Setting the density of states at the Fermi level of VRuO4 (Cmmm) by varying the strain along [001] under uniaxial stress

Sought: the strain along [001] under uniaxial stress that brings the density of states at the Fermi level of VRuO4 (Cmmm) to 0.55 states/eV per atom, within 0.01 states/eV per atom. Each run uses r2SCAN in VASP. Before these calculations, all structures had been relaxed with PBE. The available settings are -2.4, -1.2, 0, +1.2 and +2.4 %. No other setting can be run.

Starting at +1.2 %, the result is 0.63 states/eV per atom.

Too high, but the direction is not yet clear from a single run. A second run at 0 % gives 0.58 states/eV per atom.

Drawing a straight line through the last two results puts the target near -0.7 %. The run at -1.2 %, the nearest setting, gives 0.54 states/eV per atom.

That result is within the tolerance, and the search stops after three runs.